### The lattice parameter a of In2SbAs (P-4m2) as a function of share of In replaced by Zn: locating the target

We want the share of In replaced by Zn at which the lattice parameter a of In2SbAs (P-4m2) comes to 4.521 Å, give or take 0.005 Å, and we are finding it with MACE-MPA-0 in MACE. The available settings are 0, 6.25, 12.5 and 25 %, and nothing in between can be run.

The first run, at 12.5 %, gives 4.469 Å. This falls short of the target, and a single run gives no direction, so we added a run at 25 %. The result is 4.412 Å. From the last two points, a straight line hits the target at roughly 1.1 %. The closest setting on offer is 0 %, with a result of 4.521 Å. That is within the tolerance, so the search ends here after three runs.

Here are all the runs so far, in the order they were made.

| share replaced (%) | a (Å) |
|---|---|
| 12.5 | 4.469 |
| 25 | 4.412 |
| 0 | 4.521 |